This entry records the search for a crystal, among 10 crystals of three elements, with a minimum direct gap of 2.6 eV, within 0.1 eV. The minimum direct gap is calculated with PBEsol in GPAW 26.7.0, one candidate at a time.

For each candidate, the formation energy is available from earlier work and appears in the table below.

```
candidate           formation energy (eV/atom)
CsNa2Sb (Heusler)                       -0.388
LaAgF4 (R-3m)                           -2.962
CuSbS2 (Pnma)                           -0.301
CsInS2 (I-42d)                          -0.958
CaTa2O6 (P4_2/mnm)                      -2.989
Ge3Te2Se (C2/m)                         -0.137
SrSnF4 (R-3m)                           -3.058
TiSnS4 (I-4m2)                          -0.698
Al4AsP3 (I-42m)                         -0.539
Mg3Se2S (I-4m2)                         -1.278
```

For crystals of three elements, previous results show a tendency for the minimum direct gap to be smaller where the formation energy is higher. This is used to guide the search.

The first candidate is SrSnF4, whose minimum direct gap comes out as 3.9 eV.

That is too high, so the next candidate has a higher formation energy: Mg3Se2S, at -1.278 eV/atom. It gives 2.7 eV.

This lies within the tolerance around the target of 2.6 eV, so this crystal is the one sought. The search required two runs.